The volume per atom of CoSbO3 (P4mm) as a function of pressure

The aim is the pressure that brings the volume per atom of CoSbO3 (P4mm) to 10.564 Å³ within 0.040 Å³. The calculations use PBEsol in Quantum ESPRESSO. Calculations are available only at 0, 3, 6 and 9 GPa.

At 0 GPa, the first calculation yields 10.910 Å³.

The value so far is too high. Since pressure lowers the volume per atom, the next run used 3 GPa, which gave 10.673 Å³.

The last step moved in the right direction but not far enough, so the next run is at 9 GPa, further on. It gives 10.286 Å³.

The linear estimate from the last two runs places the target near 4.7 GPa. We run at 6 GPa, the closest available setting, and obtain 10.467 Å³.

The search ends unsuccessfully: 3 GPa and 6 GPa are neighbours whose results enclose 10.564 Å³, yet both miss the tolerance. Interpolating linearly gives about 4.6 GPa. Of the two, 6 GPa is closer, at 10.467 Å³.